The question is at which biaxial strain in the (100) plane the in-plane stress of MgCoO2 (Cm) reaches -0.7 GPa, within 0.2 GPa. Calculations with PBE in VASP answer it. Calculations are available only at -1, -0.5, +0.5 and +1 %, so the answer must be chosen from these settings.

A first calculation at +0.5 % yields 0.8 GPa. The value so far is too high. Since more stretching needs more tensile stress, the next run uses -0.5 %, which gives -0.8 GPa. With this result inside the tolerance, the search stops.